Calculations with PBE in VASP 6.6.1 were used to find the thickness of a film with (11-20) faces that brought the density of states near the Fermi level of CoIr (R-3m) to 1.595 states/eV per atom, within 0.006 states/eV per atom. Runs were possible only at 4, 5.3, 6.7 and 8 Å.

Started at 6.7 Å. Result: 1.479 states/eV per atom. Since the value was too low and one run gave no direction, the next run was placed at 5.3 Å. Result: 1.554 states/eV per atom. The change went toward the target but did not reach it. A run further on, at 4 Å, gave 1.596 states/eV per atom. The result lay within the tolerance, so the search stopped there.

The table below records every run, in the order in which it was carried out.

| thickness (Å) | DOS within 0.2 eV of the Fermi level (states/eV per atom) |
|---|---|
| 6.7 | 1.479 |
| 5.3 | 1.554 |
| 4 | 1.596 |